We want to find the biaxial strain in the (0001) plane at which CoCuPt (P3m1) has a density of 12.912 g/cm³, give or take 0.040 g/cm³. The runs use PBE in Quantum ESPRESSO 7.5. The choice is limited to 0, +1.5, +3 and +4.5 %. Runs at other settings are not possible.

Our starting point is 0 %, which gives 13.379 g/cm³. The result so far is too high, and stretching a crystal usually lowers its density. On that basis the search continues with +3 %, which returns 12.892 g/cm³. This is within the tolerance, so the search ends here.